The question is which of 12 crystals that contain calcium has a minimum direct gap of 8.9 eV, within 0.2 eV. The minimum direct gap is calculated for one candidate at a time with GLLB-SC in GPAW 26.7.0. These calculations start from structures that had already been relaxed with PBE+D3(BJ).

The mean atomic mass, known beforehand for all candidates, is given in the table below.

\begin{tabular}{lrr}
\hline
candidate & structure & mean atomic mass (u) \\
\hline
CaCdBr4 & P2/m & 79 \\
Ca4PI5 & I4/mmm & 83 \\
CaClF & P3m1 & 32 \\
CaMgPCl & R3m & 33 \\
Ca4AsI5 & I4/mmm & 87 \\
CaMgCl4 & P2/m & 34 \\
Ca2SnPbF8 & P4mm & 47 \\
CaMgPBr & R3m & 44 \\
Ca4BiI5 & I4/mmm & 100 \\
CaBiS2F & P4/nmm & 66 \\
CaSnF4 & P4/nmm & 39 \\
CaMgPI & R3m & 56 \\
\hline
\end{tabular}

In earlier results for crystals that contain calcium, those with a higher mean atomic mass have mostly had a smaller minimum direct gap, and this guides the choice here.

For the first candidate, Ca4BiI5, the calculated minimum direct gap is 3.4 eV. That is too low, so the next candidate should have a mean atomic mass that is lower: CaSnF4, with 39 u. It gives 5.8 eV. As the result lies below the target, the search continues with CaClF, where the mean atomic mass is lower at 32 u, and obtains 8.8 eV. This is the crystal we were looking for, so the search stops here.